For K2GeF6 (P-3m1), we seek the biaxial strain in the (0001) plane that brings the mean nearest-neighbour distance to 2.0796 Å, allowing a deviation of 0.0020 Å. The values come from SIESTA calculations with vdW-DF-cx. Calculations are available at -1.2, 0, +1.2 and +2.4 % and at no other settings.

Starting at 0 % gives a value of 2.0750 Å. With the current result too low, the next step follows from the fact that stretching a crystal usually moves its atoms apart. That step is +2.4 %, and its value is 2.0929 Å. Bracketed by the runs at 0 % and +2.4 %, the target is to be sought between these settings. A run at +1.2 % gives 2.0839 Å. For the target of 2.0796 Å, the search ends without a match. The adjacent settings 0 % and +1.2 % fall on either side of it, neither within the tolerance. Closest is +1.2 %, at 2.0839 Å, and a straight line between the two results meets the target near +0.6 %.